Finding the share of P replaced by S that gives LaNi2P2 (I4/mmm) its wanted density of states near the Fermi level

The aim is to find the share of P replaced by S at which LaNi2P2 (I4/mmm) attains a density of states near the Fermi level of 0.68 states/eV per atom, to within 0.01 states/eV per atom. Calculations with LDA in CP2K 2026.2 provide the answer. All calculations start from structures that r2SCAN had already relaxed. Only the settings 0, 5.56, 10 and 25 % enter the calculations, so the answer must come from among them.

A first run at 5.56 % returns 0.57 states/eV per atom.

The first value is too low, but the way up is not yet clear. A run at 25 % gives 0.67 states/eV per atom.

With this result inside the tolerance, the search concludes.